Calculations with PBEsol in Quantum ESPRESSO were run to find the biaxial strain in the (001) plane that brings the minimum direct gap of AlGa2InO6 (Cm) to 2.281 eV, within 0.020 eV. Only the following settings are available for the runs: -1.6, -0.8, 0, +0.8 and +1.6 %.

The first run, at -0.8 %, gives 2.490 eV. One run leaves the direction open, and the value is too high. The second run, at -1.6 %, gives 2.556 eV.

The last two runs, joined by a straight line, point to about +1.73 %. Taking the nearest setting, +1.6 %, gives 2.151 eV. According to a straight line through the last two runs, about +0.57 % should meet the target. The run at +0.8 %, the closest setting, gives 2.272 eV. Since the result falls within the tolerance of the target, the search ends.